The task is to pick out, from 16 crystals of space group Pm, one that has a minimum direct gap of 2.133 eV within 0.060 eV. We calculate the minimum direct gap for a single candidate at a time with rVV10, run in VASP. We can draw on earlier calculations here, since they give the volume per atom of every candidate. The table that follows summarizes them.

| candidate | volume per atom (Å³) |
|---|---|
| CrMoO6 | 12.335 |
| Ag2C2SN2O | 17.290 |
| Ge4Te2SeS | 27.144 |
| HfTiS6 | 20.075 |
| Na2C2SN2O | 16.633 |
| HfTiO6 | 11.038 |
| Ge4TeSe2S | 25.802 |
| Ge4TeSeS2 | 25.032 |
| MgGeSn2O4 | 17.500 |
| Pb4Te2SeS | 33.453 |
| Sn4Te2SeS | 31.253 |
| Au2C2SN2O | 18.073 |
| Th2SeS5 | 26.901 |
| Ge2SnPbSe4 | 27.372 |
| Ge4TeSeSO | 24.014 |
| Sn4TeSeS2 | 29.184 |

A helpful pattern comes from earlier results for crystals of space group Pm: when the volume per atom is larger, the minimum direct gap is mostly smaller. We use this to decide where to look.

1. To get started, we calculate Ge4TeSeSO and obtain 0.474 eV.
2. To bring the value up toward the target, we pick a crystal with a smaller volume per atom, namely HfTiO6 with 11.038 Å³. It yields 2.147 eV.

Since this result falls within the tolerance, we have found the crystal that matches 2.133 eV, after two runs.